# Search for the thickness of a film with (10-10) faces at which AlN (wurtzite) reaches a given mean nearest-neighbour distance

For AlN (wurtzite), the thickness of a film with (10-10) faces is varied until the mean nearest-neighbour distance comes to 1.882 Å within 0.001 Å. Runs use LAMMPS with MEAM. Only the settings 5.4, 8.1, 10.9 and 13.6 Å are available for runs.

At 5.4 Å, the first calculation gives 1.871 Å.

The first run used an end of the available range and gave a value below the target. Only settings on one side remain, so 10.9 Å is run next. It gives 1.882 Å.

This is within the tolerance, so the search ends.